The aim is to find the biaxial strain in the (110) plane at which the mean nearest-neighbour distance of W3MoO12 (P4/mmm) reaches 1.9355 Å, within 0.0020 Å. This is determined by a series of PET-OMat-S calculations in UPET 0.3.1. Within this study, a crystal can be evaluated at -2, -1, 0, +1 and +2 % only.

The search begins at −1 %, where the result is 1.9103 Å. So far the value is too low. It is known that stretching a crystal usually moves its atoms apart. The search therefore moves to +1 %, and the result is 1.9274 Å. A linear estimate from the last two runs places the target near +1.9 %. The closest setting available is +2 %, which yields 1.9346 Å. The result lies within the tolerance, so the search is concluded.